**A search over strain along [001] under uniaxial stress for a chosen uniaxial stress of ZrTi3Si4Ge4 (C2)**

Calculations with r2SCAN in VASP 6.6.1 were used to determine at which strain along [001] under uniaxial stress the uniaxial stress of ZrTi3Si4Ge4 (C2) came to 1.5 GPa, within 0.3 GPa. Runs could be performed only at -1, -0.5, +0.5 and +1 %.

A first run was made at +1 % and gave 3.1 GPa.

At this stage the result was too high. It is known that more stretching needs more tensile stress, so the search moved to +0.5 %. There the value was 1.6 GPa.

The result lay within the tolerance of the target, so the search for 1.5 GPa was complete after two runs.